**Biaxial strain in the (11-20) plane needed for a chosen in-plane stress in TiVC2 (R-3m)**

Question: at which biaxial strain in the (11-20) plane does the in-plane stress of TiVC2 (R-3m) reach -4.9 GPa, within 1.0 GPa? We answer this with PET-OMAD-S calculations in UPET. Runs are only possible at -2, -1, +1 and +2 %.

Starting point: +1 %. This gives 4.9 GPa. So far the result is too high. From physics, more stretching needs more tensile stress. The next setting is chosen on the side this points to. -2 % gives -11.6 GPa. Drawing a straight line through the last two results gives about -0.8 %. The next run is at -1 %, the nearest option. The result is -5.4 GPa. That is close enough to -4.9 GPa. We stop after three runs.

Here is the full list of runs. The order is the order in which they were made.

```
strain (%)  in-plane stress (GPa)
1                             4.9
-2                          -11.6
-1                           -5.4
```